Goal: the strain along [0001] under uniaxial stress at which the volume per atom of GaInAsP (P3m1) reaches 24.36 Å³, within 0.02 Å³. Calculations with PBEsol in VASP answer this. Runs are possible only at 0, +0.75, +1.5 and +2.25 %.

The first run, at +0.75 %, gives 24.13 Å³.

So far the result is too low, and stretching a crystal usually gives it more volume. The search therefore moves to +2.25 %, giving 24.35 Å³.

This is within tolerance of the target, so the search ends.